### Screening crystals of three elements for a target mean nearest-neighbour distance

One candidate at a time, CHGNet 0.3.0 calculations in the chgnet package give the mean nearest-neighbour distance of 15 crystals of three elements, until one reaches 1.8533 Å within 0.0500 Å.

Already known for every candidate is the mean atomic mass, listed here:

| candidate | structure | mean atomic mass (u) |
|---|---|---|
| ZnCoO2 | Cm | 39.1 |
| Hf3TiO8 | P-43m | 59.3 |
| CsK3Cl4 | Pm-3m | 49.0 |
| Ta2NbO6 | P-3m1 | 61.2 |
| Ge3SnO8 | C2/m | 38.7 |
| Sn5Se3S2 | R-3m | 89.5 |
| ZrCuSi2 | P4/nmm | 52.7 |
| TaRuO4 | Cmmm | 57.7 |
| AgInTe2 | I-42d | 119.5 |
| CsMnI3 | P6_3/mmc | 113.7 |
| Co3NiSi4 | R3 | 43.5 |
| Y2Al8Co | P4/mmm | 41.1 |
| Ga4As3P | P-43m | 66.8 |
| TaSbO5 | I4mm | 54.7 |
| NiP2O6 | P-31m | 24.1 |

The choice of candidate follows a trend from earlier results for crystals of three elements: where the mean atomic mass is higher, the mean nearest-neighbour distance is mostly larger as well. First calculated is CsMnI3. Its mean nearest-neighbour distance comes out as 3.1466 Å. The result lies above the target. Next is Co3NiSi4, whose mean atomic mass of 43.5 u is lower, and the calculation gives 2.3119 Å. Too high. The next candidate, NiP2O6, has a lower mean atomic mass of 24.1 u and gives 1.7550 Å. From the last two results, a linear estimate puts the target at about 27.5 u in mean atomic mass. Among those left, Ge3SnO8 is nearest at 38.7 u, and its result is 1.9219 Å. The search ends without a match. Based on the results so far and the rule that guided the search, the wanted crystal should have a mean atomic mass between 24.1 u and 38.7 u, but none of the untried candidates falls in this range. The closest result came from Ge3SnO8, with 1.9219 Å.